The question is at which biaxial strain in the (0001) plane the density of ZnHgS2 (R3m) reaches 5.70 g/cm³, within 0.01 g/cm³. I answered it with PET-OMat-S calculations in UPET 0.3.1. For this I'm restricted to runs at 0, +1, +2 and +3 %.

I started at 0 % and got 5.85 g/cm³.
At this point the value is too high. Since stretching a crystal usually lowers its density, I moved to +1 %, which gave 5.77 g/cm³.
The straight line through the last two results hits the target around +1.9 %. The closest setting is +2 %, and that gives 5.70 g/cm³.
That is within the tolerance, so I stopped there.

If it helps, all the runs mentioned above are collected below, oldest first.

| strain (%) | density (g/cm³) |
|---|---|
| 0 | 5.85 |
| 1 | 5.77 |
| 2 | 5.70 |